Progress on a search of crystals of space group P4/mmm that contain palladium by c-axis product of resistivity and mean free path

Which of the 10 crystals of space group P4/mmm that contain palladium reaches a c-axis product of resistivity and mean free path of 12.172 ×10⁻¹⁶ Ω m², within 0.400 ×10⁻¹⁶ Ω m²? We answer this by calculating candidates one at a time with PBEsol in VASP 6.6.1.

For each candidate, the Fermi velocity is known from previous calculations, as listed below.

```json
[
  {"candidate": "Co2NiPd", "mean Fermi velocity (×10⁵ m/s)": 2.76},
  {"candidate": "CoPd", "mean Fermi velocity (×10⁵ m/s)": 3.23},
  {"candidate": "FePd3", "mean Fermi velocity (×10⁵ m/s)": 4.54},
  {"candidate": "Pd2SiGe", "mean Fermi velocity (×10⁵ m/s)": 6.63},
  {"candidate": "Ni3Pd", "mean Fermi velocity (×10⁵ m/s)": 2.38},
  {"candidate": "AuPd", "mean Fermi velocity (×10⁵ m/s)": 5.06},
  {"candidate": "PdRh", "mean Fermi velocity (×10⁵ m/s)": 3.59},
  {"candidate": "InAuPd2", "mean Fermi velocity (×10⁵ m/s)": 6.36},
  {"candidate": "AlCuPd2", "mean Fermi velocity (×10⁵ m/s)": 7.12},
  {"candidate": "PdRu", "mean Fermi velocity (×10⁵ m/s)": 4.10}
]
```

Within crystals of space group P4/mmm that contain palladium, earlier results link a higher Fermi velocity to a larger c-axis product of resistivity and mean free path in most cases. This relation shapes the choice of candidates. The first candidate is InAuPd2, and its c-axis product of resistivity and mean free path comes out as 19.700 ×10⁻¹⁶ Ω m². The result is above the target, which points to a crystal with a lower Fermi velocity. Next is PdRu (4.10 ×10⁵ m/s), giving 3.161 ×10⁻¹⁶ Ω m². The last two results define a straight line that reaches the target at a Fermi velocity of about 5.33 ×10⁵ m/s. Among those left, AuPd is closest (5.06 ×10⁵ m/s), and its result is 12.035 ×10⁻¹⁶ Ω m². This crystal meets the target within the tolerance, so no further candidates were needed after three runs.